Among 13 crystals that contain titanium, one with a density of states near the Fermi level of 0.609 states/eV per atom (tolerance 0.020 states/eV per atom) is sought. Candidates are calculated one after the other with HISS in the unnamed plane-wave code.

For each candidate, the mean nearest-neighbour distance is already known from previous calculations. The values are:

```
candidate           mean nearest-neighbour distance (Å)
TiV2N (P4/nmm)                                     2.08
TiMo2N (P4/nmm)                                    2.18
Ti3Ru2W (P4/mmm)                                   2.66
Ti3Cu2W (P4/mmm)                                   2.67
TiGe (NiAs type)                                   2.60
TiIr3 (Cu3Au type)                                 2.70
TiAlCu2 (P4/mmm)                                   2.59
ZrTi2C3 (Immm)                                     2.18
TiAl2 (Cmcm)                                       2.73
Ti2VMoN2 (Imm2)                                    1.97
Ti3Zn2W (P4/mmm)                                   2.72
Ti3Ga (Cu3Au type)                                 2.83
Ti3Al (Cu3Au type)                                 2.85
```

Among crystals that contain titanium, a larger mean nearest-neighbour distance has mostly gone together with a higher density of states near the Fermi level in earlier results. The search uses this as a guide.

The search begins with TiAl2. Its calculated density of states near the Fermi level is 0.380 states/eV per atom.

Since the value is too low, the next candidate is Ti3Al, with a larger mean nearest-neighbour distance of 2.85 Å. Its result is 0.622 states/eV per atom.

This crystal therefore meets the requirement, which completes the search.